Problem: at which biaxial strain in the (0001) plane does the volume per atom of La2SO2 (P-3m1) reach 20.594 Å³, within 0.050 Å³? We answer this with calculations using MACE-MPA-0 in MACE 0.3.16. The allowed settings are 0, +1.5, +3 and +4.5 %, and no others.

Step 1: run at +1.5 %. The value is 20.255 Å³. We have a value that is too low. It is known that stretching a crystal usually gives it more volume. That points the search toward +3 %. With +3 % we obtain 20.597 Å³.

This lies within the tolerance, so we are done. The exact target of 20.594 Å³ would correspond, by interpolation, to about +2.99 %.